### Target mean nearest-neighbour distance for ZnHgTeS (P3m1) and the biaxial strain in the (0001) plane that yields it

The mean nearest-neighbour distance of ZnHgTeS (P3m1) depends on the biaxial strain in the (0001) plane. Which biaxial strain in the (0001) plane gives 2.5355 Å, within 0.0007 Å? Stillinger-Weber calculations in LAMMPS are used to find out. Runs are available only at -0.75, 0, +0.75 and +1.5 %.

Starting at 0 % gives 2.5256 Å.

So far the value is too low. The search moves to +0.75 % because stretching a crystal usually moves its atoms apart. Result: 2.5305 Å.

The last two runs, joined by a straight line, point to about +1.52 %. The closest available setting is +1.5 %, which gives 2.5356 Å.

That is close enough to 2.5355 Å. Search done after three runs.